The target is a mean nearest-neighbour distance of 2.6975 Å for ZnHg7Te5Se3 (R3m), within 0.0008 Å. To find the biaxial strain in the (0001) plane that gives it, runs with Stillinger-Weber in LAMMPS were made. Runs are restricted to 0, +0.75, +1.5 and +2.25 %, and no intermediate settings can be computed.

The search begins at 0 %, which gives 2.6826 Å. Because stretching a crystal usually moves its atoms apart, a value that is too low calls for a move toward +0.75 %. The run there gives 2.6873 Å. From a linear estimate through the last two runs, the target lies at about +2.38 %. The closest setting, +2.25 %, gives 2.6976 Å. That is close enough to 2.6975 Å, so the search stops after three runs.

All runs described above are listed below in the order in which they were made.

```
strain (%)  mean nearest-neighbour distance (Å)
0                                        2.6826
0.75                                     2.6873
2.25                                     2.6976
```